The goal is a longitudinal speed of sound of 4.77 km/s, within 0.10 km/s. There are 12 crystals that contain indium to choose from, and each is calculated with r2SCAN in GPAW 26.7.0 only when needed. Below, the known mean atomic mass of each candidate is listed:

```
candidate   structure  mean atomic mass (u)
AlIn2P3         I-4m2                  58.3
In4AsP3            Pm                  78.4
In2CdTe4          I-4                 121.8
ZnIn2Se4        P-42m                  87.3
In2CdSnAs4      I-42m                  95.1
Ga3InSb3As       P3m1                  95.5
GaIn2AsP2        Imm2                  72.7
AlInS3            R3c                  47.6
AlGaInP3         P3m1                  50.7
ZnIn2S4         P-42m                  60.5
Ga3InAsP3        P3m1                  61.5
Li3In           Fm-3m                  33.9
```

To pick the next candidate, we use a trend seen in earlier results for crystals that contain indium: a higher mean atomic mass mostly comes with a lower longitudinal speed of sound. Starting with Ga3InAsP3, the result is 5.54 km/s. That is too high, so the next candidate should have a higher mean atomic mass: In4AsP3, with 78.4 u. It gives 4.72 km/s. The search among the candidates therefore ends with this crystal, whose result lies within the tolerance.